The task was to determine at which pressure ZnCd3Te3Se (R3m) has a lattice parameter c of 43.0365 Å to within 0.0200 Å. I answered it with Stillinger-Weber runs in LAMMPS. Calculations can be carried out at 0, 0.5, 1 and 1.5 GPa and at no other setting.

I began with a run at 0 GPa, which gave 43.4936 Å. The value so far is too high. Since pressure usually shortens the lattice parameters, I moved to 0.5 GPa, which gave 43.3281 Å. A straight line through the last two runs reaches the target at about 1.38 GPa. The nearest available setting is 1.5 GPa, which gave 43.0351 Å. The result lies within the tolerance of the target, so no further runs are needed.